Selecting one of the crystals of four elements by its formation energy

To find which of 13 crystals of four elements has a formation energy of -1.450 eV/atom within 0.100 eV/atom, I calculated the candidates one by one with PBE+U in VASP.

The table below gives the known mean atomic mass for every candidate.

```
candidate             mean atomic mass (u)
CaCoGeO4 (Pnma)                      33.66
Mn2Ni2Ir2O9 (P-3c1)                  50.38
SrEu2Ni6As6 (Immm)                   79.55
Eu2Co3Ni9As7 (P-6)                   73.02
VMnO2F4 (P3_1)                       26.73
LuCoSi2O7 (Cmme)                     36.55
KMnGeO4 (P2_1)                       32.95
Gd2In14Tl2Ru7 (Cmmm)                121.53
EuYMg2Ni8 (R3m)                      63.25
NaCo2SbO4 (P4/nmm)                   40.83
ZnCo2Ni9O16 (P-4m2)                  34.55
Mn4Fe3PbO12 (R-3)                    39.32
Eu2TmTaO6 (Fm-3m)                    74.98
```

I picked the next candidate using a trend seen in earlier results for crystals of four elements, where those with a higher mean atomic mass mostly also have a higher formation energy.

1. The formation energy of LuCoSi2O7, the first candidate, is -2.928 eV/atom.
2. Because this is too low, I picked Eu2Co3Ni9As7 next, with a higher mean atomic mass (73.02 u). The calculation yields -0.430 eV/atom.
3. The last two results, joined by a straight line, point to a mean atomic mass of about 58.13 u. Among those left, EuYMg2Ni8 is closest, at 63.25 u. It yields -0.264 eV/atom.
4. The result for EuYMg2Ni8 moved away from the target, contrary to the rule of thumb, so the mean atomic mass is clearly not the only factor. I continued the search from here. To bring the result down, I turned to Mn4Fe3PbO12, which has a lower mean atomic mass of 39.32 u. Its result is -1.695 eV/atom.
5. From a linear estimate based on the last two results, the target corresponds to a mean atomic mass near 43.42 u. The closest remaining candidate is NaCo2SbO4, with 40.83 u. Its result is -1.513 eV/atom.

That is within the tolerance of the target, and I stopped the search at this crystal.